Pressure as a handle on the volume per atom of NaN3 (C2/m)

The question is at which pressure the volume per atom of NaN3 (C2/m) reaches 12.6 Å³, within 0.1 Å³. I answered it with PET-OMat-S calculations in UPET. We can only run at 0, 1.5, 3, 4.5 and 6 GPa, which means the closest match among those is the best we can report.

First run: 0 GPa, giving 15.1 Å³. As the value is too high and pressure lowers the volume per atom, the search shifts to 3 GPa. That run gave 13.3 Å³. Drawing a straight line through the last two results puts the target at roughly 4.2 GPa. The closest available setting, 4.5 GPa, gives 12.7 Å³. This one is inside the tolerance, which ends the search.